Matching a required density of BaSe (rock salt) through the biaxial strain in the (001) plane

For BaSe (rock salt), the biaxial strain in the (001) plane was varied to bring the density to 5.05 g/cm³, within 0.01 g/cm³. Each run was a PBEsol calculation in VASP 6.6.1. Runs were possible only at the settings -0.75, 0, +0.75 and +1.5 %, so the calculations were limited to these values.

I started at +1.5 %, which gave 4.92 g/cm³. At this point the value was too low. From physics, stretching a crystal usually lowers its density. Following this, 0 % was run next and gave 5.05 g/cm³. This met the target of 5.05 g/cm³ within the tolerance, so the search was complete.